Which biaxial strain in the (0001) plane gives GaAlP2 (P3m1) the minimum direct gap I want

The question here is which biaxial strain in the (0001) plane gives GaAlP2 (P3m1) a minimum direct gap of 2.09 eV, within 0.03 eV. I calculated it with HSE06@PBE in GPAW. The crystal structures were relaxed with PBEsol before these calculations. The only settings available for runs are -2, -1, 0, +1 and +2 %.

At 0 % the result is 2.45 eV.

Since the result is too high and I could not yet tell which way to move, I tried -2 %: 2.75 eV.

The linear estimate from the last two points is about +2.4 %. I ran the closest available setting, +2 %, and got 2.08 eV.

This meets the target of 2.09 eV within the tolerance, and I stopped after three runs.

For reference, I have collected all of these runs below in the order I ran them.

| strain (%) | minimum direct gap (eV) |
|---|---|
| 0 | 2.45 |
| -2 | 2.75 |
| 2 | 2.08 |